# The mean nearest-neighbour distance of CdSiBi2 (I-42d) as a function of the thickness of a film with (110) faces

In this section I look for the thickness of a film with (110) faces that brings the mean nearest-neighbour distance of CdSiBi2 (I-42d) to 2.706 Å, within 0.001 Å, with calculations done in the unnamed plane-wave code at the PBEsol level. Only the settings 4.6, 6.9, 9.2 and 11.5 Å were available for the runs.

A first run was made at 11.5 Å and gave 2.712 Å.
Run one used an end setting and came out too high. That leaves settings on one side only. Next is 6.9 Å, which gives 2.706 Å.
Since this result lies within the tolerance, the search was complete after two runs.